## Setting the mean nearest-neighbour distance of ScBe5 (P6/mmm) by adjusting the biaxial strain in the (0001) plane

This search targets a mean nearest-neighbour distance of 2.259 Å (within 0.001 Å) for ScBe5 (P6/mmm) by varying the biaxial strain in the (0001) plane. All runs use r2SCAN in VASP. Only the settings -1.5, -1, -0.5 and 0 % could be computed, so the answer has to be chosen from among them.

The initial run at 0 % gives a value of 2.262 Å. At this point my result was too high. It is known that stretching a crystal usually moves its atoms apart, so the next setting I chose was −1 %, and it yielded 2.256 Å. Following a straight line through the last two runs, the target should lie near −0.50 %. The nearest available setting, −0.5 %, gives 2.259 Å. The result agrees with 2.259 Å within the tolerance, which concluded the search. In total I made three runs.